The target is a uniaxial stress of -9.946 GPa for BP (zinc blende), with a tolerance of 1.000 GPa. The setting varied is the strain along [111] under uniaxial stress. Each run uses PBEsol in Quantum ESPRESSO 7.5. Calculations are available only at -2.4, -1.2, +1.2 and +2.4 %.

Run 1 is at +1.2 % and gives 4.805 GPa.

A result that is too high calls for a change of setting. The change is chosen because more stretching needs more tensile stress. -1.2 % is taken next. It yields -5.054 GPa.

By a straight line through the last two results, the target lies at about -2.4 %. Of the available settings, -2.4 % is nearest. It yields -10.349 GPa.

This is within the tolerance. The search ends here.